Task: find the biaxial strain in the (0001) plane that gave MgZnO2 (R-3m) a density of 5.142 g/cm³, to within 0.010 g/cm³. The calculations were done with PET-OMat-S in UPET. The available settings were -1.5, -0.75, 0, +0.75 and +1.5 %, and no calculations were made between or beyond them.

Starting at 0 %, we found 5.088 g/cm³.

At this stage the value was too low. It is known that stretching a crystal usually lowers its density. The search therefore continued with −1.5 %, and the result was 5.201 g/cm³.

A straight line through the last two runs reached the target at about −0.72 %. The nearest available setting was −0.75 %, which gave 5.144 g/cm³.

The result was close enough to 5.142 g/cm³, within the tolerance, and the search stopped here.